This section asks what thickness of a film with (100) faces brings the density of states near the Fermi level of ZrTaCu (I4mm) to 1.01 states/eV per atom. A tolerance of 0.02 states/eV per atom applies, and the calculations use PBEsol in the unnamed code. Runs can be carried out at 4.3, 5.8, 7.2 and 8.6 Å, and at no other setting.

The first setting tried is 4.3 Å. It gives 1.33 states/eV per atom. The opening run, at an outermost setting, returned a value above the target. All remaining candidates lie on one side of it. The search continues with 7.2 Å, which gives 1.07 states/eV per atom.

The right direction is now known, but more is needed. The next run at 8.6 Å gives 1.01 states/eV per atom. This meets the target of 1.01 states/eV per atom within the tolerance. Three runs were needed in total.

The complete sequence of runs is given in the table that follows.

<table>
<tr><th>thickness (Å)</th><th>DOS within 0.2 eV of the Fermi level (states/eV per atom)</th></tr>
<tr><td>4.3</td><td>1.33</td></tr>
<tr><td>7.2</td><td>1.07</td></tr>
<tr><td>8.6</td><td>1.01</td></tr>
</table>